This search concerns 10 crystals that contain tin, of which one with a bulk modulus within 6 GPa of 149 GPa is to be found. Each candidate is evaluated separately in MACE 0.3.16 with MACE-MPA-0.

Values of volume per atom from earlier calculations are given for all candidates in the following table.

```json
[
  {"candidate": "Ti2SnCN2", "structure": "P3m1", "volume per atom (Å³)": 11.011},
  {"candidate": "Si4Ge3Sn2C", "structure": "Cm", "volume per atom (Å³)": 21.281},
  {"candidate": "Si2Ge2SnC", "structure": "P3m1", "volume per atom (Å³)": 19.942},
  {"candidate": "GeSnPb4C4", "structure": "Imm2", "volume per atom (Å³)": 20.394},
  {"candidate": "Co3Ni4Sn4", "structure": "P3m1", "volume per atom (Å³)": 14.586},
  {"candidate": "ZnSnPb2Te4", "structure": "P2/m", "volume per atom (Å³)": 31.748},
  {"candidate": "BaZr2SnO6", "structure": "Cmcm", "volume per atom (Å³)": 15.356},
  {"candidate": "Ge7Sn2C3", "structure": "P3m1", "volume per atom (Å³)": 19.275},
  {"candidate": "Zr3Sn3N8", "structure": "Imm2", "volume per atom (Å³)": 13.772},
  {"candidate": "SiSn3O8", "structure": "P2", "volume per atom (Å³)": 11.114}
]
```

For crystals that contain tin, earlier results indicate that the bulk modulus is mostly lower where the volume per atom is larger. The candidates are chosen on this basis.

A first calculation for Ge7Sn2C3 gave a bulk modulus of 55 GPa. Being below the target, the result points to a smaller volume per atom. For Ti2SnCN2 (volume per atom 11.011 Å³), the calculation gave 199 GPa. A linear estimate from the last two points places the target near a volume per atom of 13.880 Å³. The closest remaining candidate is Zr3Sn3N8, at 13.772 Å³, which yielded 147 GPa. This is within the tolerance of the target, so this crystal is the one sought, and the search was ended after three runs.